# Screening films with (001) faces for a target ionisation energy

Which of 12 films with (001) faces has an ionisation energy of 4.76 eV, within 0.09 eV? The ionisation energy is calculated for one candidate at a time with LDA in VASP 6.6.1. The crystal structures were relaxed with PBEsol before these calculations. The table below lists the band gap of each candidate, taken from earlier calculations.

| candidate | crystal structure | film | band gap (eV) |
|---|---|---|---|
| CaF2(001) | Pnma | 13.9 Å | 6.63 |
| LiAlO2(001) | P4_12_12 | 11.0 Å | 3.83 |
| TiO2(001) | – | 14 Å, O at the surface | 2.58 |
| InS(001) | Pnnm | 7.9 Å | 1.16 |
| NaAsF6(001) | Fm-3m | 4.0 Å | 5.28 |
| PbI2(001) | rutile | 9.5 Å | 2.07 |
| SnF2(001) | P4_12_12 | 10.2 Å | 2.81 |
| Hf2SeO3(001) | – | 10 Å, Se at the surface | 2.14 |
| Na4SnS4(001) | P-42_1c | 13.9 Å | 1.95 |
| SiO2(001) | P4_12_12 | 5.3 Å | 3.30 |
| ZrO2(001) | P2_1/c | 10.4 Å | 3.46 |
| TaAlTeO3(001) | – | 10 Å, Te at the surface | 0.18 |

In earlier results for films with (001) faces, those with a larger band gap were mostly the ones with a higher ionisation energy. This is used to pick the next candidate.

For CaF2(001), the first candidate, the result is 8.03 eV. Since the result is too high, the next candidate has a smaller band gap. Hf2SeO3(001), with 2.14 eV, gives 6.78 eV. The next candidate, TaAlTeO3(001), has a smaller band gap (0.18 eV), as the last result was too high. It gives 4.76 eV. Since the result falls within the tolerance of the target, this crystal is the answer and the search ends.